## Al (diamond): search over volume per atom for a target pressure

Question for this entry: at which volume per atom does the pressure of Al (diamond) come to 1.4 GPa (within 0.4 GPa)? I answer it with BLYP runs in the unnamed plane-wave code. For this, I am restricted to runs at 25.691, 26.857, 28.026, 29.194, 30.361, 31.529 and 32.697 Å³.

I started at 30.361 Å³ and got -1.1 GPa. So far the result is too low. I know that a smaller volume means a higher pressure, so the next setting to try was 29.194 Å³. It gave 0.0 GPa. A straight line through the last two runs reaches the target at about 27.7 Å³. The nearest setting available is 28.026 Å³, which gives 1.4 GPa. Close enough to 1.4 GPa. Search done.